To find where the band gap of B4PN3 (R-3m) comes to 3.527 eV, within 0.010 eV, we vary the shear strain between [1-100] and [11-20] and calculate each setting with HSE06@PBE in GPAW 26.7.0. We take the structures as relaxed with r2SCAN+D3(BJ) and do not relax them again. Each candidate setting must come from this list: 0, +1.5, +3 and +4.5 %.

At 0 %, the calculation returns 3.650 eV. No setting lies past the first one, and that first run gives a value that is too high. The search therefore turns to the remaining side and tries +3 %, which produces 3.525 eV. That is within the tolerance, so the search stops here.